Goal: a volume per atom of 8.97 Å³ for Mg7ZnO8 (P2/m), within 0.04 Å³, by tuning the biaxial strain in the (010) plane. Calculations: MACE-MPA-0+D3(BJ) in MACE. The settings open to me are -3, -1.5, 0, +1.5 and +3 %, and nothing else.

First setting tried: +1.5 %. Result: 9.62 Å³.
The current value is too high, and stretching a crystal usually gives it more volume. That points me to 0 %, which came out at 9.40 Å³.
Drawing a straight line through the last two points puts the target near −2.9 %. At −3 %, the nearest available, the result is 8.99 Å³.
Close enough to 8.97 Å³. Search done.